**Search of crystals that contain sodium for a given density**

Which of 16 crystals that contain sodium has a density of 6.355 g/cm³, within 0.200 g/cm³? Candidates are calculated one by one with PBEsol in VASP. Candidates with their known mean atomic mass:

```
candidate   structure  mean atomic mass (u)
CsNa3F4         Pm-3m                 34.73
NaLiS2          P-3m1                 23.51
NaLiBi2Se4       P4mm                 95.47
NaBiTeSe          R3m                109.64
CsNaGeBr6       F-43m                 78.66
NaLaPb2O6        Amm2                 67.23
K3Na            Fm-3m                 35.07
KNaGa2O4         C2/m                 33.19
NaLaMg4Bi4       P2/m                109.50
NaAlSi         P4/nmm                 26.02
K3NaBr4         Pm-3m                 57.49
NaCl         P6_3/mmc                 29.22
Na2LiAlH6       Fm-3m                  8.60
NaCuTe         P4/nmm                 71.38
NaSbSeO           R3m                 59.93
NaS          P6_3/mmc                 27.52
```

Earlier results on crystals that contain sodium show a trend: where mean atomic mass is higher, density is mostly higher. Candidates are chosen with this in mind. Starting point NaCuTe, result 5.379 g/cm³. Result too low. Next candidate CsNaGeBr6, mean atomic mass 78.66 u, higher than before. Result 3.698 g/cm³. The result for CsNaGeBr6 moved away from the target, against the rule of thumb. Mean atomic mass is not all that counts. Result too low. Next candidate NaBiTeSe, mean atomic mass 109.64 u, higher than before. Result 6.245 g/cm³. This crystal meets the target within tolerance. The search stops here.